A search of crystals that contain oxygen for a prescribed minimum direct gap

Among 11 crystals that contain oxygen, we seek a crystal whose minimum direct gap equals 3.466 eV to within 0.100 eV. Candidates are calculated one after the other with AM05+U, using VASP. All calculations use structures relaxed beforehand with r2SCAN.

The table below gives the known mean atomic mass of every candidate.

```
candidate  structure  mean atomic mass (u)
PbTiO3        P2_1/m                  60.6
BaTiO3          Amm2                  46.6
HfSi2O6         C222                  36.7
TiSnO3        P2_1/m                  42.9
Ti2AlCuO6         R3                  28.2
Si2GeO6         C222                  25.0
CaMgC2O6         R-3                  18.4
CaZnC2O6         R-3                  22.5
Si2CO6          C222                  18.2
TiSi2O6         C222                  22.2
CaHgC2O6         R-3                  36.1
```

In earlier results for crystals that contain oxygen, the mean atomic mass and the minimum direct gap mostly move in opposite directions, a higher mean atomic mass corresponding to a smaller minimum direct gap. This trend directs the search.

The first candidate is Ti2AlCuO6, whose minimum direct gap comes out as 2.184 eV. Too low a result calls for a lower mean atomic mass. The candidate CaMgC2O6, at 18.4 u, gives 5.469 eV. By a linear estimate, the target corresponds to a mean atomic mass of about 24.4 u. The candidate nearest to this, Si2GeO6 at 25.0 u, yields 4.900 eV. The search ends without a match. Judging by the results so far and by the rule that guided the search, the wanted crystal should have a mean atomic mass between 25.0 u and 28.2 u, yet none of the untried candidates falls in that interval. The closest result was that of Ti2AlCuO6, at 2.184 eV.